The question here is at which biaxial strain in the (10-10) plane the volume per atom of AlN (wurtzite) reaches 10.488 Å³, within 0.009 Å³. Calculations with MEAM in LAMMPS are used to answer it. Calculations are available only at the following settings: -1, -0.5, 0, +0.5 and +1 %.

We begin at 0 % and obtain 10.440 Å³.

With the result too low, we can rely on a simple physical fact: stretching a crystal usually gives it more volume. The setting that this suggests next is +0.5 %, and it gives 10.485 Å³.

The result lies within the tolerance of the target value, so no further runs are needed.